Which of the crystals that contain barium has the wanted electronic permittivity

We seek, among 13 crystals that contain barium, a crystal whose electronic permittivity is 2.3, to within 0.1. Candidates are calculated one after another with PBE in Quantum ESPRESSO.

The minimum direct gap of each candidate has been calculated before. The table that follows reports these results.

```
candidate	minimum direct gap (eV)
BaS (rock salt)	2.324
BaTi2PbO6 (I4mm)	2.167
BaH2 (fluorite)	2.107
BaClF (P4/nmm)	5.466
BaTiO3 (R3m)	3.070
BaSe (rock salt)	2.204
BaO (NiAs type)	2.554
Ba2MgWO6 (Fm-3m)	2.934
Ba2HfTiO6 (Fm-3m)	2.429
BaSr3F8 (Pm-3m)	6.668
BaBrCl (P4/nmm)	4.407
BaSnF6 (R-3)	5.573
BaTiO3 (P4mm)	2.385
```

Among crystals that contain barium, a larger minimum direct gap has in earlier results mostly gone together with a lower electronic permittivity. The search draws on this tendency.

For BaBrCl, the first candidate, the calculation yields 3.4. Too high a result points to a crystal with a larger minimum direct gap. The choice is BaClF, with 5.466 eV. It yields 2.9. The next candidate, BaSr3F8, has a larger minimum direct gap of 6.668 eV, since the last result was too high. It gives 2.3. With this result the target is met within the tolerance. This crystal is the answer, and the search took three runs.